# Search for the pressure that gives Cu5Au5Sn2 (P2) a target density

The question is at which pressure the density of Cu5Au5Sn2 (P2) reaches 14.412 g/cm³, within 0.040 g/cm³. Calculations with PBEsol in the unnamed code answer it. Calculations can be performed at 0, 2.5, 5, 7.5 and 10 GPa and at no other setting.

At 2.5 GPa, the first run gives 13.976 g/cm³.

Status: the value is too low. Known relation: pressure raises the density. Next setting: 5 GPa. Result: 14.193 g/cm³.

A straight line through the last two runs reaches the target at about 7.5 GPa. The nearest available setting is 7.5 GPa. It gives 14.396 g/cm³.

The tolerance is met. The search concludes with three runs in total.